Finding the pressure at which Cr2O3 (R-3c) reaches the wanted lattice parameter c

At which pressure does the lattice parameter c of Cr2O3 (R-3c) come to 13.40 Å, within 0.01 Å? We answer this with rigid-ion Morse calculations in LAMMPS. Runs are possible only at 0, 2.5, 5, 7.5 and 10 GPa.

We start at 7.5 GPa and obtain 13.44 Å. The value so far is too high. Since pressure usually shortens the lattice parameters, the next run used 10 GPa, which gave 13.39 Å. This is within tolerance of the target, so the search ends.